At which pressure does BaF2 (fluorite) have a minimum direct gap of 7.44 eV, within 0.03 eV? This is determined with PBEsol calculations in Elk. Only the following settings are available for runs: 0, 4, 8 and 12 GPa.

At 0 GPa, the result is 6.96 eV. The opening run at the end of the available range fell short of the target. With one side excluded, 8 GPa is tried next. It gives 7.46 eV. The result lies within the tolerance, and no further runs are needed. An interpolation between runs puts the exact value of 7.44 eV near 7.68 GPa.